The task is to find the pressure at which the lattice parameter b of Na2TaNbO6 (Pmm2) reaches 7.8625 Å, within 0.0060 Å. LAK calculations in VASP provide the answer. The available runs cover 0, 3, 6, 9 and 12 GPa and no settings in between.

We start at 0 GPa and obtain 7.9073 Å.

The current result is too high, and pressure usually shortens the lattice parameters. The search therefore tries 3 GPa next and obtains 7.8782 Å.

The linear estimate from the last two runs puts the target near 4.6 GPa. We run the closest setting, 6 GPa, and get 7.8457 Å.

No setting meets the tolerance. The target of 7.8625 Å lies between the results for the neighbouring settings 3 GPa and 6 GPa, but neither result comes close enough. The nearer one is 3 GPa, with 7.8782 Å, and a straight line between the two results reaches the target at about 4.4 GPa.